### Locating a crystal of specified band gap among crystals that contain scandium

The task is to find, among 9 crystals that contain scandium, one with a band gap of 1.787 eV to within 0.100 eV. Candidates are calculated one by one with PBEsol in FLEUR MaX-R8.1. Before these calculations, the structures were relaxed with r2SCAN.

Each candidate's mean atomic mass, known beforehand, is given in the table below.

| candidate | mean atomic mass (u) |
|---|---|
| Sc3In2N5 (I4/mmm) | 43.5 |
| ScAl2InN4 (P2/m) | 33.7 |
| Rb3ScCl6 (Fm-3m) | 51.4 |
| ScNi2Sn (Heusler) | 70.3 |
| YScNb2O8 (I-4) | 37.3 |
| YSc2InN4 (P2/m) | 43.7 |
| ScIn2N3 (Immm) | 52.8 |
| Sc2CuAgS4 (I-42m) | 48.7 |
| ScTaGa2Ag2 (Pmc2_1) | 96.8 |

Among crystals that contain scandium, a higher mean atomic mass has mostly gone with a smaller band gap in earlier results, and the choice is guided by this. The first calculation, for ScIn2N3, yields 0.761 eV. The result falls short of the target. The next candidate is therefore Sc3In2N5, whose mean atomic mass is lower at 43.5 u, and it yields 0.411 eV. The result for Sc3In2N5 moved away from the target, against the rule of thumb, so the mean atomic mass evidently does not decide the matter alone. With the result below the target, ScAl2InN4 follows, having a mean atomic mass of 33.7 u, which is lower. Its result is 1.786 eV. With the target of 1.787 eV met within the tolerance, the search ends here, after three runs, with this crystal.